The goal is a Fermi velocity of 9.26 ×10⁵ m/s for AuPdSn2 (P-3m1), within 0.04 ×10⁵ m/s. The setting varied is the strain along [0001] under uniaxial stress. Calculations use PBEsol in VASP. Only the settings -1, 0, +1 and +2 % are available for runs.

The first run is at 0 %. It gives 9.72 ×10⁵ m/s. Since the value is too high, the setting has to change. Which way to change it is unknown after one run. The run at +1 % gives 9.95 ×10⁵ m/s. The direction was wrong. A run at -1 %, on the opposite side, follows. The result is 9.27 ×10⁵ m/s. The target of 9.26 ×10⁵ m/s is reached within the tolerance. The search stops after three runs.